### Adjustment of share of Cl replaced by I to set the density of Rb2HfCl6 (Fm-3m)

At which share of Cl replaced by I does the density of Rb2HfCl6 (Fm-3m) come to 4.2 g/cm³, within 0.1 g/cm³? Runs with PBE in the unnamed plane-wave code were made to find out. Only the settings 0, 33.3, 50, 83.3 and 100 % were available for the runs.

The first run, at 0 %, gave 3.3 g/cm³. With the first run already at the end of the available settings and its result too low, only one side was left to search. The run at 33.3 % followed and gave 3.7 g/cm³.

From the last two runs, a linear estimate pointed to about 75 %. At 83.3 %, the nearest setting available, the result was 4.2 g/cm³. The result fell within the tolerance, and no further runs were needed.